Goal for Hf4Ti3N7 (C2/m): find the strain along [010] under uniaxial stress that gives a uniaxial stress of 6.36 GPa, to within 0.70 GPa. Runs are done in UPET at the PET-OMAD-S level. The available settings are -2, -1, +1 and +2 %, and no others can be run.

At +1 % the result is 3.52 GPa. Current value too low. As more stretching needs more tensile stress, +2 % is the setting to try now. It gives 6.85 GPa. Target reached, and the search ends after two runs. Exactly 6.36 GPa lies at about +1.85 % by interpolation between runs.